For 12 crystals of space group Cc I look for a formation energy of −2.160 eV/atom, allowing 0.100 eV/atom. The formation energy is calculated in MACE 0.3.16 with MACE-MPA-0, one candidate after another.

The following table collects the mean nearest-neighbour distances of the candidates, taken from earlier calculations.

<table>
<tr><th>candidate</th><th>mean nearest-neighbour distance (Å)</th></tr>
<tr><td>AlGaSe3</td><td>2.3941</td></tr>
<tr><td>Zr2N2O</td><td>2.0751</td></tr>
<tr><td>AgHgAsS3</td><td>2.3779</td></tr>
<tr><td>TaSbO5</td><td>1.9428</td></tr>
<tr><td>Hf2SiN4</td><td>1.8740</td></tr>
<tr><td>Mg2HfSiO6</td><td>1.8466</td></tr>
<tr><td>Cu2SiS3</td><td>2.1896</td></tr>
<tr><td>YAlO3</td><td>1.8391</td></tr>
<tr><td>Na4SnO3</td><td>2.1934</td></tr>
<tr><td>InSbTe3</td><td>2.8405</td></tr>
<tr><td>Lu4NbAlO10</td><td>1.9357</td></tr>
<tr><td>Ti2N2O</td><td>1.9007</td></tr>
</table>

For crystals of space group Cc, earlier results show that a higher formation energy mostly comes with a larger mean nearest-neighbour distance. This guides my choice among the candidates.

I start with Cu2SiS3 and obtain −0.448 eV/atom.

Too high. I therefore pick YAlO3, whose mean nearest-neighbour distance is smaller at 1.8391 Å, and obtain −3.352 eV/atom.

From the last two results, a straight line points to a mean nearest-neighbour distance of about 1.9830 Å. I take TaSbO5, whose mean nearest-neighbour distance of 1.9428 Å is the closest remaining, and get −2.228 eV/atom.

This crystal fits −2.160 eV/atom, and it ends the search after three runs.